# Finding the pressure that brings ScN (rock salt) to a chosen mean nearest-neighbour distance

We look for the pressure that brings the mean nearest-neighbour distance of ScN (rock salt) to 2.1862 Å, within 0.0030 Å, using PET-OMAD-S calculations in UPET 0.3.1. Each candidate setting must come from this list: 0, 5, 10, 15 and 20 GPa.

A first calculation at 0 GPa yields 2.2331 Å. The value so far is too high. Since pressure usually brings the atoms closer together, the next run moves to 10 GPa, which gives 2.1984 Å. A linear estimate places the target around 13.5 GPa. We take the nearest setting, 15 GPa, and obtain 2.1842 Å. The run at 15 GPa, with 2.1842 Å, meets the target of 2.1862 Å. The search takes three runs.